The question is which of 12 crystals of space group C2 has a minimum direct gap of 0.90 eV, within 0.20 eV. To answer it, the minimum direct gap is calculated with HSEsol in VASP, one candidate after the other. The structures used here come from an earlier relaxation with PBE. Each candidate is listed here with its mean atomic mass, which needs no new calculation.

```json
[
  {"candidate": "Au2SbAsO8", "mean atomic mass (u)": 59.88},
  {"candidate": "In6SbAsP4", "mean atomic mass (u)": 84.12},
  {"candidate": "Al2In2SbAs2P", "mean atomic mass (u)": 73.27},
  {"candidate": "LuScSi2O7", "mean atomic mass (u)": 35.28},
  {"candidate": "LuInSi2O7", "mean atomic mass (u)": 41.63},
  {"candidate": "LuYSi2O7", "mean atomic mass (u)": 39.28},
  {"candidate": "Au2AsPO8", "mean atomic mass (u)": 52.32},
  {"candidate": "GeCO4", "mean atomic mass (u)": 24.77},
  {"candidate": "SiGe2PbO8", "mean atomic mass (u)": 42.38},
  {"candidate": "Au2BiAsO8", "mean atomic mass (u)": 67.15},
  {"candidate": "SnSiO4", "mean atomic mass (u)": 35.13},
  {"candidate": "MgSc6HfO12", "mean atomic mass (u)": 33.23}
]
```

Among crystals of space group C2, a higher mean atomic mass mostly goes with a smaller minimum direct gap, according to earlier results. The search uses this to choose the next candidate.

First in line is GeCO4, with a calculated value of 4.46 eV.

To bring the value down, the search moves to a higher mean atomic mass. With 67.15 u, Au2BiAsO8 is chosen, and it gives 2.58 eV.

Since the value is too high, we turn to In6SbAsP4, with a higher mean atomic mass of 84.12 u. The result is 0.60 eV.

This is too low, so a crystal with a lower mean atomic mass is tried next: Al2In2SbAs2P, whose mean atomic mass is 73.27 u. It gives 1.19 eV.

The search ends here without a match. From the results so far and the rule that guided the search, the wanted crystal should have a mean atomic mass between 73.27 u and 84.12 u, but none of the untried candidates falls in that range. The closest result came from Al2In2SbAs2P, at 1.19 eV.